# Transverse speed of sound among crystals of three elements

Which of 12 crystals of three elements has a transverse speed of sound of 2.187 km/s, within a tolerance of 0.100 km/s? To answer this, the transverse speed of sound is computed for each candidate in turn with PBEsol in VASP 6.6.1.

Each candidate's mean atomic mass has been determined previously and is shown below.

```
candidate         structure  mean atomic mass (u)
HfNbC2                P-3m1                  73.9
NaInF4                 R-3m                  35.6
Ti3Al2Mo              P-3m1                  48.9
Cs3LiBr4              Pm-3m                  90.7
HfGaAu         half-Heusler                 148.4
FeSeS              P2_12_12                  55.6
Sn3TeSe2              P-3m1                 106.9
SiSn2Pb               P-4m2                 118.2
BaTiF6                 R-3m                  37.4
CaCd2P2               P-3m1                  65.4
CsPbI3     cubic perovskite                 144.2
Na3LiI4               Pm-3m                  72.9
```

In crystals of three elements, a higher mean atomic mass has usually been associated with a lower transverse speed of sound. This observation, limited to crystals of three elements, guides the order in which candidates are examined.

For HfNbC2, the first candidate, the transverse speed of sound is found to be 3.963 km/s. Since the value exceeds the target, the search turns to a crystal with a higher mean atomic mass, namely CsPbI3 (144.2 u). The result is 1.229 km/s. A linear estimate from the last two results puts the target near a mean atomic mass of 119.6 u. Of the candidates still available, SiSn2Pb, at 118.2 u, is closest, and its calculation yields 1.833 km/s. The last two results, taken along a straight line, suggest a mean atomic mass near 103.0 u. Among those not yet calculated, Sn3TeSe2 comes closest at 106.9 u. Its result is 2.191 km/s. With this value the search is complete, as this crystal meets the requirement.